Which of 11 films with (100) faces has a surface energy of 2.12 J/m², within 0.07 J/m²? The surface energy is calculated with PET-MAD-S 1.6+D3(BJ) in UPET, one candidate at a time.

Earlier calculations provide the mean nearest-neighbour distance for all candidates, as shown here.

\begin{tabular}{lrrr}
\hline
candidate & crystal structure & film & mean nearest-neighbour distance (Å) \\
\hline
LaVO4(100) & I4\_1/amd & 7.5 Å & 1.815 \\
ZnCd2Te3(100) & I-4m2 & 6.9 Å & 2.699 \\
Ag3BrCl2(100) & Immm & 8.0 Å & 2.655 \\
SrHfO3(100) & Pnma & 11.5 Å & 2.104 \\
Cd2SeS(100) & Pmn2\_1 & 6.4 Å & 2.512 \\
AlGa2P3(100) & I-4m2 & 5.8 Å & 2.326 \\
Mg2HgTe2Se(100) & Imm2 & 9.0 Å & 2.667 \\
BaAl2Te4(100) & I422 & 4.2 Å & 2.765 \\
Al4RuOs(100) & C2/m & 16.7 Å & 2.576 \\
Al4N3F3(100) & C2 & 12.2 Å & 1.836 \\
TeSe(100) & C2 & 22.0 Å & 2.551 \\
\hline
\end{tabular}

Earlier results for films with (100) faces show that those with a larger mean nearest-neighbour distance mostly have a lower surface energy. This trend guides the choice of candidates, and it applies only to films with (100) faces. Starting with AlGa2P3(100), the calculated surface energy is 1.13 J/m². The result falls short of the target. Next is Al4N3F3(100), whose mean nearest-neighbour distance is smaller at 1.836 Å, and it gives 2.17 J/m². This crystal is the one sought, and the search ends after two runs.